**The longitudinal speed of sound of crystals of space group Pmn2_1: a screening study**

Which of 11 crystals of space group Pmn2_1 has a longitudinal speed of sound of 4.88 km/s, within 0.20 km/s? We calculate the longitudinal speed of sound with PET-MAD-S 1.6 in UPET, one candidate at a time.

From earlier calculations we already know the mean nearest-neighbour distance of every candidate, as the following table shows.

```
candidate  mean nearest-neighbour distance (Å)
GaAlN2                                   1.901
Al2SeS                                   2.369
GaAlAs2                                  2.455
Ca6AsPN2                                 2.515
Pd2GeSn                                  2.582
IrSbS                                    2.483
HgCdTe2                                  2.837
LiBiPCl                                  2.546
HgCdSe2                                  2.660
Ag3PSe4                                  2.374
GaAlP2                                   2.365
```

Earlier results for crystals of space group Pmn2_1 show that those with a larger mean nearest-neighbour distance mostly have a lower longitudinal speed of sound, and we use this to guide the choice. HgCdSe2 is the first candidate. Its result is 3.17 km/s. Because the last result is too low, the next choice is GaAlAs2, a crystal with a smaller mean nearest-neighbour distance (2.455 Å). It gives 5.19 km/s. We next take IrSbS, whose mean nearest-neighbour distance of 2.483 Å is closest to the linear estimate of 2.486 Å from the last two results. It gives 4.86 km/s. With this result inside the tolerance, the search stops here, after three runs.